Calculations with PET-OMAD-S in UPET are used to search 11 crystals that contain phosphorus for one with a transverse speed of sound of 2.384 km/s, within 0.060 km/s. Only one candidate is calculated at a time.

Below, each candidate is listed together with its known mean atomic mass.

| candidate | structure | mean atomic mass (u) |
|---|---|---|
| In2SbP | R3m | 95.59 |
| AlGa4P5 | I-4m2 | 46.07 |
| Al2InSbP2 | Cm | 58.75 |
| Al5InAsP5 | R3 | 39.96 |
| AlGaPN | P3m1 | 35.42 |
| InPd2P | Pmn2_1 | 89.66 |
| Al8AsP7 | R3m | 31.72 |
| AlIn3SbAsP2 | Cm | 78.76 |
| SrRh2P2 | I4/mmm | 71.08 |
| Al2InAs2P | P3m1 | 58.27 |
| LiAlPI | R3m | 47.95 |

Among crystals that contain phosphorus, a higher mean atomic mass has mostly been found to go with a lower transverse speed of sound. The choice of candidates is guided accordingly.

Al2InSbP2 is calculated first. The result is 2.835 km/s. As the result is too high, SrRh2P2 is taken next, its mean atomic mass of 71.08 u being higher. The calculation gives 2.358 km/s. This crystal is therefore the one sought, and the search is ended.